The question is which of 13 crystals that contain phosphorus has a minimum direct gap of 1.03 eV, within 0.07 eV. I calculate the minimum direct gap with LDA in FLEUR, one candidate at a time. Before these calculations, all structures had been relaxed with PBE.

I start from the mean atomic mass, which is available for all candidates:

```
candidate          mean atomic mass (u)
Sr4P2O (I4/mmm)                    61.2
AlP (wurtzite)                     29.0
AlBP2 (P3m1)                       24.9
InP (wurtzite)                     72.9
InBSbP (R3m)                       69.6
GaP (R-3m)                         50.3
AlP (zinc blende)                  29.0
Al2AsP (P3m1)                      40.0
CsAu3PCl (P3m1)                   131.7
LiMgP (Pnma)                       20.7
Ga2AsP (P3m1)                      61.3
Li3LaBiP (P3m1)                    66.6
GaBPN (P3m1)                       31.4
```

Earlier results for crystals that contain phosphorus show that those with a higher mean atomic mass mostly have a smaller minimum direct gap. This relation guides the choice among the candidates.

The first candidate is InP, with a minimum direct gap of 0.27 eV.

Since the result is below the target, I picked a crystal with a lower mean atomic mass: Al2AsP, at 40.0 u. It gives 1.64 eV.

A straight line through the last two results puts the target at a mean atomic mass of about 54.6 u. Of the remaining candidates, GaP comes nearest (50.3 u), and it gives 0.97 eV.

That is within tolerance of the target, so this is the crystal the search was for.